# A target formation energy among crystals that contain titanium

Below, 15 crystals that contain titanium are examined one at a time until one has a formation energy within 0.1000 eV/atom of -3.0161 eV/atom. Each formation energy is calculated with AM05 in SIESTA. We already have the mean nearest-neighbour distance of every candidate from earlier calculations. These values are:

```
candidate          mean nearest-neighbour distance (Å)
HfTiVN3 (P3m1)                                    2.12
CaTiO3 (Amm2)                                     1.98
TiNbN2 (C2/m)                                     2.12
Mg2TiSiO6 (Cm)                                    1.78
MgTi2O5 (Cmcm)                                    1.89
ZrHfTi2N4 (P2/m)                                  2.16
BaTiO3 (R3m)                                      2.06
ZrHfTiSiSe8 (I-4)                                 2.46
TiNb2Cu6Pt (P4mm)                                 2.56
MgTi2O5 (Pmmn)                                    1.85
Ti2CoCu (P4mm)                                    2.52
TiGeO4 (Pmmm)                                     1.92
TiCu6Mo (Pmm2)                                    2.50
TiTa2Co9 (Cmmm)                                   2.50
TiHgN2 (P3m1)                                     1.95
```

For crystals that contain titanium, earlier results suggest that a larger mean nearest-neighbour distance usually comes with a higher formation energy, and the search follows this.

The search begins with TiCu6Mo, and the result is 0.0896 eV/atom. The value is too high, which points to a smaller mean nearest-neighbour distance. The next choice, MgTi2O5 (Pmmn) at 1.85 Å, yields -3.0182 eV/atom. This is the crystal we were looking for, and the search ends here.